To find a crystal with a volume per atom of 10.494 Å³ (within 0.500 Å³) among 10 crystals that contain indium, I ran PBEsol calculations in CP2K, one candidate after another. We already have the mean atomic mass for all of them, as listed here.

\begin{tabular}{lr}
\hline
candidate & mean atomic mass (u) \\
\hline
AlIn2Sb2N (I-4m2) & 86 \\
In2B3PN4 (Imm2) & 35 \\
AlGa2InAs4 (Amm2) & 73 \\
Y3InC (Pm-3m) & 79 \\
Ga2In3Sb5 (C2) & 109 \\
Ga3InAs4 (P-43m) & 78 \\
Ga3InAs4 (P-4m2) & 78 \\
LuInCu2O4 (P-3m1) & 60 \\
AlInSbP (P3m1) & 74 \\
In2Ni3PBr (R3m) & 74 \\
\hline
\end{tabular}

Among crystals that contain indium, a higher mean atomic mass usually goes with a larger volume per atom, at least in earlier results. That steered which candidates I picked.

First up was AlIn2Sb2N, at 26.039 Å³. Being above the target, this pointed towards a lower mean atomic mass, so I took In2B3PN4 next, with a mean atomic mass of 35 u, and got 10.511 Å³. This crystal fits the target, so no further candidates needed checking.